For Zr3HfO8 (Pmmm) we seek the pressure that brings its band gap to 3.35 eV, allowing a tolerance of 0.01 eV. The calculations are run with WC in FLEUR. It should be borne in mind that the atomic positions and cell shapes come from a prior relaxation with PBE. Runs are available at 0, 3, 6 and 9 GPa only, so the answer must be sought among these settings.

At 0 GPa the calculation gives 3.29 eV. With the first run made at a limit of the range and its value too low, settings on only one side are left for consideration. 3 GPa is selected next. The result is 3.32 eV. From a linear estimate, about 6.0 GPa should hit the target. The closest available setting is 6 GPa, and its result is 3.35 eV. The value is now close enough to 3.35 eV, and no further runs are needed.

All of the calculations discussed so far are summarised below, in the order in which they were made.

\begin{tabular}{lr}
\hline
pressure (GPa) & band gap (eV) \\
\hline
0 & 3.29 \\
3 & 3.32 \\
6 & 3.35 \\
\hline
\end{tabular}